Calculations with MACE-MPA-0+D3(BJ) in MACE were used to find the share of Se replaced by S that brings the volume per atom of Sb2Se3 (Pnma) to 24.18 Å³ within 0.06 Å³. The computed settings are restricted to 0, 33.3, 66.7, 91.7 and 100 %.

The first run, at 66.7 %, gives 25.13 Å³. This is above the target. A single run does not show which direction to take, so a second run was made at 100 %, giving 23.98 Å³. A linear estimate based on the last two runs gives about 94.2 %. Of the available settings, 91.7 % is closest. It yields 24.30 Å³. The results at the neighbouring settings 91.7 % and 100 % enclose the target of 24.18 Å³, and both miss it by more than the tolerance. The closest value, 24.30 Å³, belongs to 91.7 %. Linear interpolation places the target near 94.8 %.

The following table lists all runs in chronological order.

| share replaced (%) | volume per atom (Å³) |
|---|---|
| 66.7 | 25.13 |
| 100 | 23.98 |
| 91.7 | 24.30 |